The aim of this experiment is to find the biaxial strain in the (001) plane at which CeSb (rock salt) has a Fermi velocity of 0.76 ×10⁵ m/s, with a tolerance of 0.01 ×10⁵ m/s. The runs use PBEsol in FLEUR MaX-R8.1. The possible settings for a run are limited to -2, -1, 0, +1 and +2 %, so the answer has to be found among these values.

The first run, at +2 %, gives 0.62 ×10⁵ m/s.

At the outer end of the range, the first run fell short of the target. This leaves one direction open, and the protocol continues with 0 %. The value obtained there is 0.71 ×10⁵ m/s.

The last two runs, joined by a straight line, point to roughly −1.1 %. The closest setting that can be used is −1 %, and it yields 0.76 ×10⁵ m/s.

That is within the tolerance, and no further run is needed.